For Al3GaO6 (R3), we seek the pressure that brings the lattice parameter a to 4.800 Å, allowing a deviation of 0.005 Å. The values come from VASP calculations with PBEsol. Calculations are available at 0, 4, 8 and 12 GPa and at no other settings.

The search opens with a run at 0 GPa, which gives 4.832 Å. The value so far is too high. Since pressure usually shortens the lattice parameters, the next setting is 4 GPa, which gives 4.808 Å. The last step went in the right direction but not far enough, so the next run goes further, to 8 GPa. It gives 4.785 Å. Although the results for the neighbouring settings 4 GPa and 8 GPa enclose the target of 4.800 Å, both remain outside the tolerance. The best of them is 4 GPa, which gives 4.808 Å. By linear interpolation the target would be reached at about 5.4 GPa.